**Biaxial strain in its plane and the mean nearest-neighbour distance of Mo4Se7S (single layer)**

This search looked for the biaxial strain in its plane that brought the mean nearest-neighbour distance of Mo4Se7S (single layer) to 2.497 Å, within 0.002 Å, using Stillinger-Weber calculations in LAMMPS. No runs were possible at settings other than -1, 0, +1 and +2 %.

A first run was made at 0 %, giving 2.485 Å.

The value so far was too low. Since stretching a crystal usually moves its atoms apart, the next run used +2 %, which gave 2.511 Å.

A straight line through the last two runs reached the target at about +0.9 %. The nearest available setting was +1 %, which gave 2.498 Å.

The result matched the target of 2.497 Å within the tolerance, and no further runs were made.